**Finding the share of Ge replaced by Si that gives GeP (single layer) its target lattice parameter b**

The question for GeP (single layer) is at which share of Ge replaced by Si its lattice parameter b reaches 20.898 Å, within 0.060 Å. We answer it with MACE-MPA-0 calculations in MACE 0.3.16. For this study, runs are limited to 0, 16.7, 66.7, 83.3 and 100 %, with nothing in between.

Our first run is at 100 %. It comes out at 20.384 Å. Run one was already at the end of the range, and the value was too low. That leaves one direction to go, so the next run used 66.7 %. Result: 20.899 Å. That is inside the tolerance, so the search stops here after two runs. Interpolated between runs, the setting for exactly 20.898 Å comes to about 66.8 %.